# Crystals of space group F-43m: screening by band gap

This record asks which of 9 crystals of space group F-43m has a band gap of 2.42 eV, to within 0.10 eV. The band gap is calculated for one candidate at a time with HSE06@PBE in GPAW 26.7.0. The calculations use structures previously relaxed with a different method, r2SCAN.

The mean atomic mass of each candidate is already known and is listed below.

| candidate | mean atomic mass (u) |
|---|---|
| BaLiLaTeO6 | 50.7 |
| CsRbIn2Cl6 | 66.1 |
| SnSiO4 | 35.1 |
| BaNaLaTeO6 | 52.3 |
| Cd4SiSnO8 | 51.7 |
| LaAgPbTeO6 | 67.8 |
| MgIn4CdS8 | 60.9 |
| Na4WMoO8 | 35.7 |
| CdZnS2 | 60.5 |

Earlier results for crystals of space group F-43m show that those with a higher mean atomic mass mostly have a smaller band gap, and this guided the choice of candidates. The first candidate is Na4WMoO8, with a band gap of 6.42 eV. Too high. Moving to a higher mean atomic mass, the search takes MgIn4CdS8, at 60.9 u, which returns 2.41 eV. This crystal is therefore the one sought, and the search ends here.